Which of 8 crystals that contain hafnium has a band gap of 3.0 eV, within 0.1 eV? We calculate the band gap for one candidate at a time with vdW-DF-cx in Quantum ESPRESSO 7.5. Before the calculations, each structure was relaxed using PBE. Below, the candidates are listed with their known mean atomic mass.

| candidate | structure | mean atomic mass (u) |
|---|---|---|
| Zr3HfN4 | Cmmm | 64 |
| Zr3HfS8 | P1 | 59 |
| Zr3HfO8 | P1 | 48 |
| Sr3Hf2O7 | I4/mmm | 61 |
| ZrHfPb2O6 | Pmm2 | 78 |
| Zr3HfSe8 | P1 | 90 |
| BaHfInSi2 | Cmmm | 97 |
| ZrHfNbN3 | I4mm | 67 |

Among crystals that contain hafnium, a higher mean atomic mass has mostly gone with a smaller band gap in earlier results. The search uses this to choose candidates. For BaHfInSi2, the first candidate, the calculation gives 0.0 eV. We need a higher value and therefore a lower mean atomic mass. The next candidate, ZrHfNbN3 (67 u), yields 0.0 eV. This is too low, so the next candidate has a lower mean atomic mass: Zr3HfO8, with 48 u. It gives 3.7 eV. The value is too high. Zr3HfS8, with a higher mean atomic mass of 59 u, comes next and gives 0.7 eV. This search ends after four runs with no match for the target of 3.0 eV. By the search rule, the mean atomic mass of the wanted crystal should lie between 48 u and 59 u. No candidate left on the list has a mean atomic mass there. The best result so far was that of Zr3HfO8, at 3.7 eV.